Using the biaxial strain in the (001) plane to bring the maximum zone-centre phonon frequency without LO shift of HfGeO4 (Cmmm) to a chosen value

The question was at which biaxial strain in the (001) plane the maximum zone-centre phonon frequency without LO shift of HfGeO4 (Cmmm) would reach 760.3 cm⁻¹, within 3.0 cm⁻¹, and we answered it with PBEsol calculations in Quantum ESPRESSO 7.5. Only the settings 0, +1, +2 and +3 % are admissible for the calculations.

The first run, at 0 %, gave 797.4 cm⁻¹.

That first run, at the outermost setting, gave a value that was too high. Nothing lay past it, so we went the other way to +1 %, and the result was 778.4 cm⁻¹.

Joining the last two results with a straight line pointed to about +2.0 % for the target. The run at +2 %, the nearest available setting, gave 760.0 cm⁻¹.

This was close enough to 760.3 cm⁻¹, so no further runs were needed.